Shear strain between [100] and [001] and the band gap of MgZn2Te3 (P-4m2)

This search determines the shear strain between [100] and [001] that brings the band gap of MgZn2Te3 (P-4m2) to 2.393 eV (tolerance 0.010 eV). Each run is a GLLB-SC calculation in GPAW. Crystal structures were taken from earlier PBEsol relaxations. Runs are available only at 0, +2.25, +4.5 and +6.75 %.

The first run, at 0 %, gives 2.557 eV. With the first run at an end of the range and its result too high, the remaining candidates lie on one side. +2.25 % is run next and gives 2.490 eV. A linear estimate from the last two runs puts the target near +5.5 %. The closest setting available is +4.5 %, and it yields 2.391 eV. The value falls inside the tolerance, and the search ends here.

The runs described above are summarized below in chronological order.

| strain (%) | band gap (eV) |
|---|---|
| 0 | 2.557 |
| 2.25 | 2.490 |
| 4.5 | 2.391 |